The biaxial strain in the (110) plane is sought at which KI (CsCl type) has a band gap of 5.19 eV (tolerance 0.01 eV). Runs are done with G0W0@LDA in ABINIT. Prior to these calculations, all structures had been relaxed with PBEsol. The search is confined to 0, +0.8, +1.6 and +2.4 %, since runs are possible at these settings only.

A first run at 0 % gives a value of 5.22 eV. With +1.6 %, the next run gives 5.16 eV. This follows from the first run, which used the outermost setting and returned a value that was too high, so only one side of the range was left to search. A straight line through the two latest points meets the target near +0.80 %, so +0.8 % is chosen. Result: 5.19 eV. This is within tolerance of the target, and the search ends.

For reference, the following table gives every run made so far, in chronological order.

```
strain (%)  band gap (eV)
0                    5.22
1.6                  5.16
0.8                  5.19
```